## A worked example: setting the change in volume per atom of Ag3Sn (P-6m2) through the pressure

We wish to determine the pressure that brings the change in volume per atom of Ag3Sn (P-6m2) to -2.3 %, to within 0.3 %. The calculations are made in GPAW with LDA. In the present case, a calculation can be run at 2.5, 5, 7.5 and 10 GPa only.

Our starting point is 7.5 GPa, which gives -5.9 %. This is too low. Since a single run does not tell us in which direction to go, we make a second run at 2.5 GPa, which gives -2.2 %. The value agrees with the target of -2.3 % within the tolerance, which concludes the search after two runs. Interpolation between the runs places the exact value of -2.3 % at about 2.64 GPa.